For Li2Sn2C3 (R3m), the pressure is varied until the mean nearest-neighbour distance reaches 2.1589 Å within 0.0020 Å. All runs use PBEsol in VASP. Calculations can be performed at 0, 2, 4 and 6 GPa only.

At 4 GPa, the first run yields 2.1336 Å. 2 GPa is chosen next because the value is too low and pressure usually brings the atoms closer together. The calculation returns 2.1462 Å. A straight line through the last two runs reaches the target at about 0.0 GPa. The nearest available setting is 0 GPa, which gives 2.1599 Å. The target of 2.1589 Å is met within the tolerance after three runs.

Each run mentioned so far is listed below, ordered by the time it was made.

| pressure (GPa) | mean nearest-neighbour distance (Å) |
|---|---|
| 4 | 2.1336 |
| 2 | 2.1462 |
| 0 | 2.1599 |